The aim is to find the biaxial strain in the (001) plane at which NbP (I4_1md) has a mean nearest-neighbour distance of 2.5143 Å within 0.0010 Å, using MACE-MPA-0 calculations in MACE. Runs are available only at -0.5, 0, +0.5 and +1 %.

The first run, at 0 %, gives 2.5189 Å. The result so far is too high. Since stretching a crystal usually moves its atoms apart, the next run uses -0.5 %, which gives 2.5116 Å. Neither -0.5 % nor 0 % gives a result within the tolerance, although the target of 2.5143 Å falls between them. These are neighbouring settings, so no other choice remains. The closest result is 2.5116 Å, for -0.5 %, and a straight line between the two points reaches the target at about -0.32 %.